Among 13 crystals that contain iron, we want the one whose mean nearest-neighbour distance lies within 0.03 Å of 1.98 Å. We calculate the mean nearest-neighbour distance for one candidate at a time with SevenNet-l3i5, using SevenNet.

Each candidate's mean atomic mass is known beforehand and appears in the table below.

| candidate | structure | mean atomic mass (u) |
|---|---|---|
| FeNi3B3 | Cc | 38 |
| Fe8Co7Pt | P4/mmm | 66 |
| Al3FeCo2Ni2 | I4mm | 47 |
| ZrFeP | P-62m | 59 |
| KCr2FeO8 | C2/m | 27 |
| MnAlFe2 | Heusler | 48 |
| MnFe2Pd4Pt5 | Pmm2 | 131 |
| FeW | CsCl type | 120 |
| ScNbFeRu | P4mm | 74 |
| FeCoB2 | P2_1/m | 34 |
| Cr6FeNi | Pm-3 | 53 |
| FeCoNiPt | Pmmm | 92 |
| ScFeBi2O6 | R3 | 61 |

In earlier results for crystals that contain iron, candidates with a higher mean atomic mass mostly showed a larger mean nearest-neighbour distance. That trend guides the selection here. We start with MnAlFe2. It gives 2.46 Å. To bring the value down toward the target, we try a lower mean atomic mass. KCr2FeO8, at 27 u, gives 1.79 Å. The last two results, joined by a straight line, indicate a mean atomic mass of about 33 u. The next candidate is therefore FeCoB2, whose mean atomic mass of 34 u is closest, and the calculation gives 1.95 Å. That result is within the tolerance, so this crystal is the one sought.